## Looking through crystals that contain aluminium to match a required band gap

This search looked for a crystal among 10 crystals that contain aluminium with a band gap of 0.60 eV, within 0.09 eV. The band gap was computed one candidate at a time, with PBE in CP2K 2026.2. Earlier calculations had given the mean nearest-neighbour distance for each candidate, as shown in the following table.

| candidate | structure | mean nearest-neighbour distance (Å) |
|---|---|---|
| YSc2AlN4 | P2/m | 2.2313 |
| Al6Cu2Ru | Cmmm | 2.5213 |
| AlInAsP | Pmn2_1 | 2.4827 |
| Al12BiSb2As3P6 | P1 | 2.4418 |
| LuAlO3 | R-3c | 1.9617 |
| YAl2N3 | P3m1 | 1.9609 |
| Al2Ag2TeSe3 | C2 | 2.5203 |
| Al5Ga3As7P | Cm | 2.4607 |
| Al2InSb3 | Imm2 | 2.7259 |
| Al8Cu3Rh | C2 | 2.5221 |

Among crystals that contain aluminium, a larger mean nearest-neighbour distance had mostly come with a smaller band gap in earlier results, so this trend was followed when picking candidates.

The first calculation was for Al6Cu2Ru, and the result was 0.00 eV. The value was too low. The next candidate therefore had a smaller mean nearest-neighbour distance: Al5Ga3As7P, with 2.4607 Å, which gave 1.20 eV. A linear estimate from the last two results placed the target at a mean nearest-neighbour distance of about 2.4910 Å. The nearest candidate left was AlInAsP (2.4827 Å), which gave 0.65 eV. The result was within the tolerance, so this crystal was the one looked for.